In this exercise we ask at which biaxial strain in the (010) plane the minimum optical phonon frequency of BaPI (Cc) reaches 22.2 cm⁻¹, within 0.6 cm⁻¹. We answer it with PBE calculations in GPAW 26.7.0. Keep in mind that results can be obtained for 0, +0.8, +1.6 and +2.4 % only, so those are the settings we can check.

As a starting point we take 0 %, which gives 33.7 cm⁻¹. We began at one end of the range and got a value above the target. The search can only continue in one direction now. Trying +1.6 % gives 27.0 cm⁻¹. Drawing a straight line through the last two points, we expect the target near +2.75 %. We run the closest setting, +2.4 %, and get 22.1 cm⁻¹. This is within the tolerance, so the search ends here.